The aim is to find the biaxial strain in the (110) plane that brings the volume per atom of SrTiO3 (I4/mcm) to 12.12 Å³, within 0.02 Å³. Each run is a SevenNet-l3i5+D3(BJ) calculation in SevenNet 0.13.0. For reference, the available settings are -0.75, 0, +0.75 and +1.5 %, and no others.

The search starts at 0 %, with a result of 11.99 Å³.

The value so far is too low. Since stretching a crystal usually gives it more volume, the next run moves to +1.5 %, which gives 12.24 Å³.

A linear estimate based on the two most recent runs points to about +0.78 %. Running at the nearest setting, +0.75 %, gives 12.11 Å³.

This falls within the tolerance, so the search is complete.

For reference, the runs above are collected below in the order they were made.

| strain (%) | volume per atom (Å³) |
|---|---|
| 0 | 11.99 |
| 1.5 | 12.24 |
| 0.75 | 12.11 |